Here is how I found the biaxial strain in the (010) plane at which Nb4As3P (C2) has a strain normal to the plane of −1.385 %, to within 0.100 %. All runs were done with r2SCAN in VASP 6.6.1. Bear in mind that the calculations can be set up at -1.6, -0.8, +0.8 and +1.6 % and at no other settings.

At −0.8 %, the first calculation came out at 0.758 %. Since the value was too high and a crystal that is stretched in a plane usually gets thinner across it, the sensible next step was +0.8 %. It gave −0.711 %. The last two runs, joined by a straight line, point to about +1.53 %. I ran the nearest setting available, +1.6 %, which came out at −1.388 %. Since this lies within the tolerance, the search was complete after three runs.